## The biaxial strain in the (11-20) plane at which NbVN2 (P-6m2) reaches the mean nearest-neighbour distance I was after

For NbVN2 (P-6m2), I searched for the biaxial strain in the (11-20) plane that sets its mean nearest-neighbour distance to 2.1202 Å, within 0.0008 Å, using PBE in VASP. The settings available to me were limited to 0, +1, +2 and +3 %.

I started at +1 % and got 2.1256 Å.

So far the value was too high. It is well established that stretching a crystal usually moves its atoms apart, so the next setting to try was 0 %, and it gave 2.1197 Å.

That is close enough to the target of 2.1202 Å, so the search ends after two runs.